**GaCuS2 (P3m1): locating the biaxial strain in the (10-10) plane that yields a chosen in-plane stress**

Using PBE in the unnamed plane-wave code, runs on GaCuS2 (P3m1) are made at several values of biaxial strain in the (10-10) plane until the in-plane stress comes to -1.38 GPa, within 0.20 GPa. No settings other than -2, -1, +1 and +2 % could be computed in this series.

The series began at +1 %, with a result of 1.19 GPa. The present result is too high, and because more stretching needs more tensile stress, the appropriate side of the range is clear. The next run, at -2 %, returned -2.51 GPa. According to a linear estimate based on the last two runs, the target lies at about -1.1 %. The nearest possible setting is -1 %, and it gave -1.24 GPa. The result agrees with the target of -1.38 GPa within the tolerance, so no further runs are needed. The search took three runs.